### Surface energy of WSi2 (P6_222) as a function of thickness of a film with (0001) faces, and where it meets the target

The task was to find, by calculation with PBEsol in Quantum ESPRESSO, the thickness of a film with (0001) faces at which WSi2 (P6_222) has a surface energy of 2.216 J/m² within 0.005 J/m². I should say that runs are possible at 4.4, 6.6, 8.8 and 11 Å and at nothing in between.

Starting at 6.6 Å, the result was 2.267 J/m². That is too high, and from one run alone it isn't clear which way to go, so the second run was at 4.4 Å. It gave 2.346 J/m². The result moved away from the target, so I went to the other side, to 8.8 Å, which gave 2.213 J/m². This result is close enough to 2.216 J/m², so no further runs are needed. The search took three runs in total.

The runs described so far are listed below in the order they were made.

| thickness (Å) | surface energy (J/m²) |
|---|---|
| 6.6 | 2.267 |
| 4.4 | 2.346 |
| 8.8 | 2.213 |